Objective: a volume per atom of 15.677 Å³ ± 0.090 Å³ for Nb (bcc), reached by adjusting the share of Nb replaced by W. Method: PBEsol, run in the unnamed plane-wave code. Runs can only be made at the following settings: 0, 12.5, 62.5, 75 and 100 %.

At 12.5 %, the first calculation yields 17.199 Å³. This is too high, and the direction is not yet known. A second run at 75 % gives 16.058 Å³. By a linear estimate the target lies at about 96 %. The nearest setting, 100 %, is run next and gives 15.674 Å³. That meets the target of 15.677 Å³ within the set tolerance, so no further runs are needed.